### Which value of the strain along [100] under uniaxial stress gives Ti2CoCu (P4/mmm) the required uniaxial stress

The task: find the strain along [100] under uniaxial stress at which Ti2CoCu (P4/mmm) has a uniaxial stress of 1.281 GPa, give or take 0.300 GPa. Each trial is a PBEsol calculation run in the unnamed code. The available settings are limited to -2, -1, +1 and +2 %.

At −2 %, the first calculation gives −2.603 GPa. So far the result is too low. Here it helps that more stretching needs more tensile stress. Following that, we move to +1 %, which gives 1.222 GPa. That is close enough to the target of 1.281 GPa, and we can stop.